Adjusting the share of Ru replaced by W to obtain a chosen volume per atom for ZrRuSi (P-62m)

At which share of Ru replaced by W does the volume per atom of ZrRuSi (P-62m) come to 16.390 Å³, within 0.060 Å³? This is determined here by calculations with PBE, carried out in the unnamed plane-wave code. Runs can be performed at 0, 33.3, 66.7 and 100 %, and at no settings in between.

A first calculation at 33.3 % returns 16.258 Å³.

The result falls short of the target, and one run is not enough to tell which way to go. At 100 %, the second run yields 16.898 Å³.

Since the results at 33.3 % and 100 % bracket the target, 66.7 % is tried next and yields 16.563 Å³.

Both neighbouring settings, 33.3 % and 66.7 %, miss the tolerance, although the target of 16.390 Å³ lies between their results. The search therefore reports 33.3 % as the closest, with 16.258 Å³. Interpolating linearly between the two results gives an estimate of about 48 %.

Each run mentioned above appears in the table that follows, in the order in which it was performed.

| share replaced (%) | volume per atom (Å³) |
|---|---|
| 33.3 | 16.258 |
| 100 | 16.898 |
| 66.7 | 16.563 |